Finding the share of Al replaced by Sc that gives AlAgO2 (R-3m) a chosen density

The question is which share of Al replaced by Sc gives AlAgO2 (R-3m) a density of 6.17 g/cm³, with a tolerance of 0.03 g/cm³. Runs with MACE-MPA-0+D3(BJ) in MACE 0.3.16 settle it. We can run the calculation only at 0, 33.3, 66.7 and 100 %.

A first calculation at 66.7 % returns 5.76 g/cm³. Too low a value and only one run leave the direction open. A second calculation at 33.3 % returns 5.95 g/cm³. The last step goes the right way but not far enough, so we move on to 0 %. It gives 6.16 g/cm³. This lies within the tolerance, and the search ends after three runs.